At which pressure does the volume per atom of BeTe (zinc blende) reach 21.06 Å³, within 0.02 Å³? Calculations with GFN1-xTB in tblite 0.8.0 answer this. Calculations are available only at the following settings: 0, 0.5, 1, 1.5 and 2 GPa.

A first run at 1 GPa yields 21.18 Å³.

The value so far is too high. Since pressure lowers the volume per atom, the next setting should lie on the side this indicates, so we try 1.5 GPa. It gives 21.07 Å³. This lies close enough to the target, and we stop here.